A band gap of 2.783 eV, within 0.080 eV, is the target of this search among 13 crystals that contain tin. For each candidate, the band gap is obtained from a separate PBE+D3(BJ) calculation in VASP. Relaxed structures from PBEsol served as input for the calculations reported here. The mean atomic mass of each candidate is already known and is listed in the following table.

```json
[
  {"candidate": "Cu2ZnSnS4", "structure": "I-4", "mean atomic mass (u)": 55},
  {"candidate": "SnO2", "structure": "P3_221", "mean atomic mass (u)": 50},
  {"candidate": "MgSnO3", "structure": "R-3", "mean atomic mass (u)": 38},
  {"candidate": "BaSn2PbO6", "structure": "Amm2", "mean atomic mass (u)": 68},
  {"candidate": "SiGe4SnN8", "structure": "Pm", "mean atomic mass (u)": 39},
  {"candidate": "Ba2Sn", "structure": "Pnma", "mean atomic mass (u)": 131},
  {"candidate": "SiGe8SnC2", "structure": "Cm", "mean atomic mass (u)": 63},
  {"candidate": "GeSnSe4", "structure": "I-4", "mean atomic mass (u)": 85},
  {"candidate": "AuSn2Sb2", "structure": "Aea2", "mean atomic mass (u)": 136},
  {"candidate": "La3Sn7", "structure": "Cmmm", "mean atomic mass (u)": 125},
  {"candidate": "CuAuSn8", "structure": "C222", "mean atomic mass (u)": 121},
  {"candidate": "MgSnO3", "structure": "Cm", "mean atomic mass (u)": 38},
  {"candidate": "GeSnSeS3", "structure": "P1", "mean atomic mass (u)": 61}
]
```

Candidates are selected using a trend found in earlier results for crystals that contain tin: those with a higher mean atomic mass mostly have a smaller band gap.

1. The search starts with SiGe4SnN8, which gives 1.912 eV.
2. A lower mean atomic mass is sought in the next candidate because the last result lies below the target. This leads to MgSnO3 (R-3), with 38 u, which gives 2.783 eV.

The target is thereby met within the tolerance, and this crystal is taken as the one looked for.